The exercise asked at which biaxial strain in its plane the electron affinity of MoS2 (single layer) reached 4.14 eV, within 0.03 eV. Calculations with LDA in CP2K were used to answer it. Runs could be carried out only at 0, +1.2, +2.4 and +3.6 %, so the search was restricted to these settings.

The first run, at +1.2 %, gave 4.37 eV. Too high, but one run alone did not reveal which way to move. A run at 0 % followed and gave 4.16 eV. This fell within the tolerance, so the search was complete after two runs.